Which strain along [001] under uniaxial stress gives the target minimum direct gap for MgGeO3 (C2/c)

The question was at which strain along [001] under uniaxial stress the minimum direct gap of MgGeO3 (C2/c) reached 2.790 eV, within 0.007 eV. I answered it with calculations using PBE in GPAW. The geometries came from an earlier relaxation with PBEsol. The calculations could only be run at 0, +1.2, +2.4 and +3.6 %.

At 0 %, the first result was 2.883 eV. The result from the first run, made at an end setting, was too high. Because no setting existed past that end, the search could only continue in one direction, and +2.4 % gave 2.790 eV. With that run inside the tolerance, the search was complete after two runs.